## Minimum direct gap as a criterion for choosing among crystals of three elements

For 14 crystals of three elements, the minimum direct gap is not yet known. The crystal that reaches 2.18 eV, within 0.10 eV, is located by calculating the candidates successively with LDA in PySCF. The crystal structures had previously been relaxed with r2SCAN, and these calculations were made on the relaxed structures.

The following table gives the mean atomic mass of every candidate, which is available beforehand:

```
candidate     structure  mean atomic mass (u)
HfGaAu     half-Heusler                148.39
Ca2MgO3           P-3m1                 25.41
HfRhSb     half-Heusler                134.39
SrSnO3           I4/mcm                 50.87
Ag3PSe4          Pmn2_1                 83.81
HfSiO4          P-42_1m                 45.10
K3AuO             Pm-3m                 66.05
LuSc3N4           P-43m                 45.73
Pb3Te2Se          P-3m1                159.30
ZrSeO      half-Heusler                 62.06
GaTlSe2          I4/mcm                108.01
Cd3SeS2          Cmc2_1                 80.05
SrAl2As2       P6_3/mmc                 58.29
SrCa2S3           P-3m1                 43.99
```

The selection is guided by a trend found earlier for crystals of three elements: those with a higher mean atomic mass tend to have a smaller minimum direct gap.

The search begins with Pb3Te2Se. Its minimum direct gap is calculated to be 0.56 eV.

As the result falls short of the target, the next candidate should have a lower mean atomic mass. GaTlSe2, with 108.01 u, gives 0.29 eV.

For GaTlSe2, the value departs from the target rather than approaching it, which shows that the mean atomic mass is not all that matters. The search goes on. Since the value is too low, HfSiO4 is calculated next, its mean atomic mass (45.10 u) being lower. The result is 3.05 eV.

On a linear estimate from the two most recent results, the target corresponds to a mean atomic mass near 64.93 u. The closest remaining candidate is K3AuO, at 66.05 u. Its result is 0.48 eV.

According to a linear estimate, a mean atomic mass of approximately 52.19 u should meet the target. The nearest of the remaining crystals is SrSnO3, whose mean atomic mass is 50.87 u, and the calculation gives 1.54 eV.

Being too low, this result points to a crystal with a lower mean atomic mass. The choice falls on LuSc3N4 (45.73 u), which yields 2.24 eV.

This value agrees with the target of 2.18 eV within the tolerance, so this crystal is the one sought.